### Matching a wanted effective electron mass within crystals that contain cadmium

We search 15 crystals that contain cadmium for an effective electron mass of 0.283 mₑ, allowing 0.008 mₑ. The effective electron mass of each candidate is computed separately with PBE in VASP 6.6.1. The table lists the band gap for each candidate, taken from earlier calculations.

| candidate | structure | band gap (eV) |
|---|---|---|
| ZnBeCdS3 | P3m1 | 1.8 |
| MgZnCd2Te4 | Ama2 | 1.0 |
| MgCdTeS | R3m | 0.8 |
| MgCd4Se5 | R3m | 0.7 |
| MnZnCd2S4 | Cm | 0.8 |
| MgZnCdS3 | Cmc2_1 | 1.9 |
| Mg3Zn2CdSe6 | P3m1 | 1.2 |
| ZnCdHg2S4 | P-42m | 0.4 |
| MgAlIn3CdS8 | R3m | 1.6 |
| Mg2ZnCdTe2Se2 | Cmm2 | 1.2 |
| Mg6Zn3CdO10 | Pm | 2.3 |
| MgCd3Te4 | Amm2 | 0.9 |
| MgZn6CdO8 | Pm | 0.7 |
| Sc2CdO4 | I-4 | 2.8 |
| CdPbTeSe | Pmm2 | 0.5 |

Candidates are chosen using a trend seen in earlier results for crystals that contain cadmium. Those with a larger band gap mostly show a larger effective electron mass.

1. The first result, for MnZnCd2S4, is 0.123 mₑ.
2. Since the value is below the target, we turn to MgAlIn3CdS8, with a larger band gap of 1.6 eV. It returns 0.154 mₑ.
3. This is too low, so the next candidate has a larger band gap: Mg6Zn3CdO10, with 2.3 eV. It gives 0.281 mₑ.

That meets the target of 0.283 mₑ within the tolerance. The search ends here, after three runs.